Here 14 crystals that contain hafnium are checked one at a time for an elastic constant C33 of 293.9 GPa, to within 10.0 GPa, using SevenNet-l3i5+D3(BJ) in SevenNet 0.13.0.

Here is the formation energy of each candidate, from earlier calculations.

| candidate | structure | formation energy (eV/atom) |
|---|---|---|
| ZrHfGe2O8 | I-4m2 | -2.6112 |
| BaCaHf2O6 | P4/mmm | -3.4078 |
| HfSiC2 | P6_3mc | -0.0270 |
| Hf2SiGeO8 | I-4m2 | -2.9591 |
| Mg2HfTiO6 | R3 | -3.1411 |
| Zr3Hf2O10 | R-3m | -3.4339 |
| HfO2 | P4_2/nmc | -3.5795 |
| HfZn4SiO8 | I-4 | -2.0966 |
| Ba2Hf7S16 | R-3 | -1.7521 |
| ZrHfSiGeO8 | I-4m2 | -2.9044 |
| MgHf2CdO6 | R3 | -2.9149 |
| HfSn4Se10 | P-3m1 | -0.5654 |
| HfTiPb2O6 | P4mm | -2.4997 |
| Ba2Hf7Se16 | R-3 | -1.3720 |

The choice is guided by earlier results for crystals that contain hafnium. There, crystals with a higher formation energy mostly had a lower elastic constant C33. For Ba2Hf7S16, the first candidate, the calculation gives 109.5 GPa. That is too low, so next is a crystal with a lower formation energy. This is Mg2HfTiO6, at -3.1411 eV/atom, and it gives 228.0 GPa. The value falls short, so we pick HfO2, with a lower formation energy of -3.5795 eV/atom. Its result is 289.2 GPa. This is the crystal we were looking for, so the search stops here.